**Tuning the density of states near the Fermi level of Ca2FeCuO4 (P4/mmm) by biaxial strain in the (001) plane**

This search looks for the biaxial strain in the (001) plane at which Ca2FeCuO4 (P4/mmm) has a density of states near the Fermi level of 0.290 states/eV per atom, within 0.010 states/eV per atom. Each run uses PBE+rVV10L in VASP 6.6.1. Runs are available only at 0, +1.2, +2.4 and +3.6 %.

Run one is at 0 % and gives 0.358 states/eV per atom. The starting setting was the most extreme one available. Its value exceeded the target. Settings on the far side do not exist, so the search moved the other way. With +2.4 %, the value is 0.312 states/eV per atom.

A linear estimate from the last two runs puts the target near +3.5 %. The closest setting is +3.6 %, which gives 0.262 states/eV per atom. The search ends without a match. The target of 0.290 states/eV per atom falls between the results for +2.4 % and +3.6 %. These are adjacent settings. Neither is within the tolerance. +2.4 % comes closest, at 0.312 states/eV per atom. Interpolating linearly gives about +2.9 %.